Worked solution: matching the lattice parameter c of InSbAsP (R3m) by choice of pressure

Problem: at which pressure does the lattice parameter c of InSbAsP (R3m) reach 23.886 Å, within 0.070 Å? I answer this with r2SCAN+rVV10 calculations in VASP. Runs are only possible at 0, 1, 2 and 4 GPa.

At 0 GPa I obtain 25.316 Å. The result is too high. I know that pressure usually shortens the lattice parameters, so the next setting is 2 GPa. It gives 24.335 Å.

Since the last step helped but did not reach the target, I go further, to 4 GPa. The result is 23.917 Å. The run at 4 GPa gives 23.917 Å, which lies within the tolerance. So the answer is 4 GPa, found in three runs.